The target is a minimum direct gap of 0.751 eV, within 0.060 eV, and the candidates are 16 crystals that contain indium. Calculations with PBE+D3(BJ) in CP2K 2026.2 are run for one candidate after another. The calculations start from structures that were relaxed earlier with PBE. The search is guided by the mean atomic mass, which is known for each candidate and listed here.

```
candidate    structure  mean atomic mass (u)
Al8GaInSb10         Cm                 80.90
Al2In3P5           R3m                 55.33
Al2GaInS6           R3                 43.09
In2O3             R-3c                 55.53
GaIn2BiSe6          R3                 98.22
Ga2In3AsP4         R3m                 68.27
Al3In2As3P2         Cm                 59.73
AlInO3             R3c                 37.96
Al8GaInP10          Cm                 35.51
GaIn4P5            R3m                 68.39
Al2GaInN4           Cm                 36.82
Ga3InO6             Cm                 42.00
Al2Ga3InN6        P3m1                 38.50
GaInO3             R32                 46.51
ZnIn2Se4         I-42m                 87.27
Al2InAs2P         Imm2                 58.27
```

Previous results for crystals that contain indium point to a common trend, in which candidates with a higher mean atomic mass mostly have a smaller minimum direct gap. This trend is used to pick the next candidate.

The first calculation is for Al2GaInN4. Its minimum direct gap comes out as 1.849 eV.

The last result exceeds the target, so Al8GaInSb10 is calculated next, with a higher mean atomic mass of 80.90 u. It gives 0.760 eV.

That meets the target of 0.751 eV within the tolerance, and the search stops after two runs.